**Finding the pressure at which La2NiSiS6 (P4/mmm) has a desired density**

To establish the pressure at which the density of La2NiSiS6 (P4/mmm) equaled 5.61 g/cm³ to within 0.03 g/cm³, a series of PBEsol calculations was run in the unnamed plane-wave code. Only the settings 0, 5, 10 and 15 GPa were available for the calculations.

The search began at 0 GPa, which gave 4.99 g/cm³. The next step followed from the fact that pressure raises the density. Given that the value so far was too low, 10 GPa was evaluated and produced 5.42 g/cm³. Drawing a straight line through the last two points gave an estimate of about 14.4 GPa. The nearest available setting was 15 GPa, which gave 5.61 g/cm³. This met the target of 5.61 g/cm³ within the tolerance, completing the search after three runs.